**Finding the share of Tl replaced by In that gives TlS (I4/mcm) a chosen density**

Our goal is a density of 6.8 g/cm³ for TlS (I4/mcm), within 0.1 g/cm³, and the setting we can change is the share of Tl replaced by In. We find it by running r2SCAN calculations in GPAW 26.7.0. Only the following settings are open to us for calculations: 0, 25, 50, 75 and 100 %. Any answer must come from one of these.

The search starts at 50 %, where the result is 6.1 g/cm³. So far the value is too low. To learn which way to move, we need a second point, and we take it at 25 %. The result is 6.8 g/cm³. We have reached 6.8 g/cm³ within the tolerance, and the search ends here.